Among 11 crystals with the cubic perovskite structure, one was sought with a shear modulus of 77.8 GPa, within 3.0 GPa. The PBE calculations, run in VASP 6.6.1, took one candidate at a time.

For each candidate, the formation energy was known from previous calculations. These values are collected in the following table.

```
candidate  formation energy (eV/atom)
TlPbI3                        -0.6445
RbPbBr3                       -1.3343
KCdF3                         -2.4221
KHgCl3                        -1.1082
KCdCl3                        -1.4326
TiInO3                        -2.0744
AlRuO3                        -1.0860
CaSnO3                        -2.0985
NaSbO3                        -1.4709
BaZrO3                        -3.2949
TiGeO3                        -2.0036
```

Previous calculations on crystals with the cubic perovskite structure had shown a tendency for the shear modulus to be lower when the formation energy was higher. That tendency guided which candidate came next. First came TiGeO3, and its shear modulus turned out to be 82.8 GPa. Since the value was above the target, NaSbO3 was tried next, with a higher formation energy of -1.4709 eV/atom. The result was 104.4 GPa. The value for NaSbO3 ended up further from the target, so the formation energy evidently did not settle everything. The search proceeded. Since the value was above the target, AlRuO3 was tried next, with a higher formation energy of -1.0860 eV/atom. The result was 79.1 GPa. This was the crystal in question, since its value lay within the tolerance of the target.